### Choosing the strain along [0001] under uniaxial stress that gives Al3AsP2 (P3m1) a target mean nearest-neighbour distance

We search for the strain along [0001] under uniaxial stress that gives Al3AsP2 (P3m1) a mean nearest-neighbour distance of 2.4078 Å within 0.0010 Å. The mean nearest-neighbour distance is calculated with PBE in GPAW 26.7.0. Only the settings -1.5, -0.75, 0, +0.75 and +1.5 % are available for calculation.

At 0 %, the first run yields 2.4005 Å.

The last result was too low. The relevant physical fact is that stretching a crystal usually moves its atoms apart. Accordingly, +1.5 % was chosen next. This run gave 2.4148 Å.

The last two runs, joined by a straight line, point to about +0.77 %. The closest available setting, +0.75 %, gives 2.4076 Å.

The deviation from 2.4078 Å is within the tolerance. In total, the search took three runs.